## Strain along [1-100] under uniaxial stress and the minimum direct gap of WMoS4 (P-6m2)

At which strain along [1-100] under uniaxial stress does the minimum direct gap of WMoS4 (P-6m2) reach 1.614 eV, within 0.009 eV? This is answered by calculations with PBE+D3(BJ) in GPAW 26.7.0. The admissible settings are -2, -1, 0, +1 and +2 %, and no values between them are computed.

A first calculation at -1 % gives 1.575 eV. The target is higher than this. A second run, at -2 %, is needed to see in which direction to proceed, and it gives 1.618 eV. The result lies within the tolerance of the target value, and the search stops after two runs.